## Which of the films that contain sulfur reaches the wanted ionisation energy

The aim is to find, among 13 films that contain sulfur, a crystal whose ionisation energy is 5.243 eV to within 0.060 eV. The ionisation energy was computed with HSE06 in VASP, one candidate at a time. Before these calculations, the structures were relaxed with a different method, PBE. Below, the candidates are listed together with their band gap from earlier calculations.

```
candidate        crystal structure    film  band gap (eV)
Hg2SeS(10-10)               P6_3mc   7.5 Å            1.1
Mg2TeS(010)                     Cm   8.7 Å            3.2
ZnHgSeS(11-20)                 R3m   8.3 Å            2.1
Cd3TeSeS(11-20)               P3m1   8.8 Å            2.2
Pb3SeS2(11-20)               P-3m1   8.6 Å            2.0
LiScS2(11-20)                 R-3m   7.4 Å            3.1
NaBiS2(11-20)                 R-3m   6.1 Å            1.0
Pb5TeS4(010)                  C2/m   4.3 Å            2.2
Ru2Sb2TeS(001)                P2_1  12.0 Å            0.2
Ge5Te3SeS(010)                  Cm   8.2 Å            1.3
Ge2TeS(010)                     Cm   4.0 Å            1.7
CdZnS2(10-10)               P6_3mc  10.4 Å            2.2
Zn2SeS(11-20)                 P3m1   3.9 Å            4.0
```

Earlier results for films that contain sulfur show that those with a larger band gap mostly have a higher ionisation energy. We use this to guide the choice of candidates. The search begins with Mg2TeS(010). Its ionisation energy is 6.246 eV. Since the result is too high, we moved to a smaller band gap and calculated Ge2TeS(010) (1.7 eV), obtaining 5.466 eV. Fitting a straight line to the last two results gives a band gap of about 1.3 eV for the target. The next candidate is Ge5Te3SeS(010) (1.3 eV), the nearest one remaining, which gives 5.217 eV. This crystal is the one we were looking for, and the search ends here.